The question for this part of the work was at what biaxial strain in the (0001) plane the minimum direct gap of GaIn3O6 (R3) comes to 1.23 eV, within 0.01 eV. We answered it with PBEsol calculations in SIESTA. Only the settings -1, 0, +1 and +2 % were available for runs, and no values between them have been computed.

The first run, at +1 %, gave 1.33 eV. The result lay too high. To learn which way to move, we ran a second calculation at −1 %, giving 1.45 eV. From a linear estimate based on the last two runs we expected the target at about +2.7 %, so we ran at +2 %, the closest setting available, and obtained 1.23 eV. That is close enough to the target of 1.23 eV, and no further runs were needed.